Task: find the thickness of a hydrogen-capped film with (110) faces at which the electron affinity of SiGe (zinc blende) reaches 3.097 eV, within 0.030 eV. Each run calculates the electron affinity with HSE06@PBE in GPAW. All calculations use structures relaxed earlier with PBEsol. Only the settings 3.9, 5.9, 7.8 and 9.8 Å are available for runs.

At 3.9 Å, the first calculation gives 2.527 eV. The first run used an end of the available range and gave a value below the target. Only settings on one side remain, so 5.9 Å is run next. It gives 2.901 eV. The last step went the right way but not far enough, so the next run is at 7.8 Å, further on. It gives 3.077 eV. The tolerance is met, which completes the search after three runs.